## Which of the crystals of three elements has the wanted minimum direct gap

The goal is to find, among 8 crystals of three elements, a crystal whose minimum direct gap is 2.43 eV to within 0.10 eV. The minimum direct gap was computed with revPBE+D3(BJ) in Quantum ESPRESSO, candidate by candidate. Structural relaxation was done separately, with PBEsol, before any of these values were calculated. These are the candidates, along with their mean atomic mass, which is already known:

```
candidate  structure  mean atomic mass (u)
Zn4SiS6           Cc                  43.8
NaHSe           Pbcm                  34.3
BAsO4            I-4                  25.0
SiGeO4        I4_1md                  27.5
Li2HCl          R-3m                  12.6
CuAgS           Cmcm                  67.8
Li2Zn3Te4      P-43m                  80.0
In4N3Cl3          Cm                  60.8
```

Earlier results for crystals of three elements show that a higher mean atomic mass mostly goes with a smaller minimum direct gap, so that's a useful guide for picking the next candidate.

Starting with CuAgS, the calculated minimum direct gap is 0.43 eV. Too low means going to a lower mean atomic mass. For Zn4SiS6 (mean atomic mass 43.8 u) the result is 1.87 eV. A straight-line fit to the last two points suggests a mean atomic mass of about 34.5 u. That makes NaHSe (34.3 u) the best remaining pick, and it comes out at 2.49 eV. It's within the tolerance, so this is the one. Total: three runs.